Which of 9 crystals of space group P3m1 that contain phosphorus has a minimum optical phonon frequency of 23 cm⁻¹, within 2 cm⁻¹? To find out, the minimum optical phonon frequency is calculated with PET-MAD-S 1.6 in UPET 0.3.1 for one candidate at a time.

Earlier calculations give the mean nearest-neighbour distance of each candidate, as listed in the following table.

| candidate | mean nearest-neighbour distance (Å) |
|---|---|
| Nb5MoP3C3 | 2.3077 |
| In6PN5 | 2.1882 |
| Na4PI2N | 2.6494 |
| Al2In4Sb5P | 2.6737 |
| Al2SbP | 2.4606 |
| Al2SbP3 | 2.4034 |
| Ga2SbP | 2.4415 |
| B2SbP | 2.0410 |
| Al6PN5 | 1.9220 |

For crystals of space group P3m1 that contain phosphorus, earlier results link a larger mean nearest-neighbour distance to a lower minimum optical phonon frequency in most cases. The choice of the next candidate follows this rule. Calculated first, Al6PN5 has a minimum optical phonon frequency of 94 cm⁻¹. Being too high, the value points to a larger mean nearest-neighbour distance. Accordingly, Ga2SbP (2.4415 Å) is calculated next, giving 61 cm⁻¹. Above the target as it is, this result calls for a crystal with a larger mean nearest-neighbour distance. The choice falls on Al2In4Sb5P, with 2.6737 Å, which gives 24 cm⁻¹. Here the target of 23 cm⁻¹ is met, and the crystal in question has been found after three runs.